Among 14 crystals that contain gold, we seek one with a density of 17.1 g/cm³ ± 0.4 g/cm³, computing candidates in turn with PBE using the unnamed code.

The mean atomic mass, already known, is listed for each candidate:

```
candidate     structure  mean atomic mass (u)
CuAg4Au7            P-1                156.15
TaAu2          I4_1/amd                191.63
CoAu               R-3m                127.95
AuCl          CsCl type                116.21
Cu2Au       cubic Laves                108.02
Sc3AuB         P6_3/mmc                 68.53
Cu3AuH3           Pm-3m                 55.80
Be3Au2            P-3m1                 84.20
Al2Au             F-43m                 83.64
K3In3AuSi2        P-62m                 79.43
AuBr6            P6/mmm                 96.63
AuW2N3             Immm                101.11
HfAu3Sb           Pm-3m                178.23
Au3As             Fm-3m                166.46
```

For crystals that contain gold, earlier results link a higher mean atomic mass mostly to a higher density. This guides the selection.

For CoAu, the first candidate, the density is 14.4 g/cm³. The value is too low. CuAg4Au7, with a higher mean atomic mass (156.15 u), gives 14.8 g/cm³. The result falls short of the target. Next is HfAu3Sb, with a higher mean atomic mass of 178.23 u, which yields 10.6 g/cm³. Contrary to the rule of thumb, HfAu3Sb moved the result away from the target. The mean atomic mass alone does not decide, and the search goes on. To raise the result, the next candidate has a higher mean atomic mass: TaAu2 at 191.63 u, yielding 17.2 g/cm³. This is the crystal sought, found after four runs.